Among 11 crystals of two elements, one with a bulk modulus of 359 GPa, within 10 GPa, was sought. The bulk modulus was calculated for one candidate at a time with the unnamed code at the PBEsol level.

The table below gives the volume per atom of each candidate, as obtained in earlier calculations.

| candidate | structure | volume per atom (Å³) |
|---|---|---|
| ScAu | CsCl type | 18.9 |
| VN | P-6m2 | 8.3 |
| Hf2Si | I4/mcm | 18.2 |
| VIr3 | P6_3/mmc | 13.6 |
| RuP2 | Pnnm | 14.3 |
| BC5 | I-4m2 | 5.9 |
| NiPt | R-3m | 13.0 |
| LaTe | rock salt | 32.7 |
| AlCl3 | C2/m | 24.2 |
| ZnF2 | rutile | 11.6 |
| TeO2 | P4_12_12 | 14.6 |

Since, for crystals of two elements, a larger volume per atom has mostly been accompanied by a lower bulk modulus in earlier results, candidates are chosen with this in view.

1. For BC5, calculated first, the result was 392 GPa.
2. Since the last result was too high, a candidate with a larger volume per atom was taken. For ZnF2 (11.6 Å³), 108 GPa was obtained.
3. A linear estimate from the last two results indicated a volume per atom of about 6.6 Å³. The nearest remaining candidate, VN (8.3 Å³), yielded 361 GPa.

This crystal is therefore the one that was sought, and the search is ended.